**Zn3CdTe2Se2 (Cmm2): finding the share of Zn replaced by Mg that gives the wanted Young's modulus**

We want the Young's modulus of Zn3CdTe2Se2 (Cmm2) to be 55.0 GPa, give or take 0.9 GPa. The setting we change is the share of Zn replaced by Mg. Each run is a PBE calculation in VASP. Only a fixed set of settings can be run: 0, 33.3, 66.7 and 100 %.

Our first setting is 66.7 %. It gives 42.0 GPa.

This is below the target. One point alone shows no direction, so we add a run at 100 %. It gives 37.9 GPa.

We moved away from the target, so we go the other way. At 33.3 % we get 47.6 GPa.

The value moved toward the target, but not all the way. The next setting is 0 %, further on. There we get 55.0 GPa.

This is close enough to the target of 55.0 GPa, and we stop after four runs.